Goal: a lattice parameter a of 5.39 Å for Si3Ge5 (P-43m), within 0.04 Å, by choice of share of Si replaced by C. The runs are done with PBE in GPAW 26.7.0. Only the settings 0, 33.3, 66.7 and 100 % are available for runs.

Starting at 66.7 % gives 5.17 Å. The result falls short of the target. A second run at 33.3 % is needed to see the trend, and it yields 5.41 Å. The value is close enough to the target, so the search ends after two runs.